Matching a wanted minimum direct gap within a set of crystals of space group P3m1 that contain phosphorus

The target is a minimum direct gap of 0.88 eV, within 0.03 eV. There are 9 crystals of space group P3m1 that contain phosphorus to choose from. Each is calculated in turn with r2SCAN+D3(BJ) in GPAW. Relaxation of the structures was done earlier, with PBE. The following table lists the candidates with their mean atomic mass, known beforehand.

| candidate | mean atomic mass (u) |
|---|---|
| Al2In4As3P3 | 69.24 |
| In6AsP5 | 76.56 |
| Al2AsP | 39.96 |
| In2AsP | 83.88 |
| CdGePN | 57.51 |
| Ga2AsP | 61.34 |
| Al2Ga4As3P3 | 54.21 |
| GaInAsP | 72.61 |
| GaInP2 | 61.62 |

We choose candidates using a trend in earlier results for crystals of space group P3m1 that contain phosphorus. In these, the minimum direct gap is mostly smaller when the mean atomic mass is higher.

The search begins with In6AsP5. Its minimum direct gap is 0.60 eV.

The result is below the target. The next choice is Al2In4As3P3, with a lower mean atomic mass of 69.24 u. It gives 0.87 eV.

The value fits the target within the tolerance. The search ends after two runs.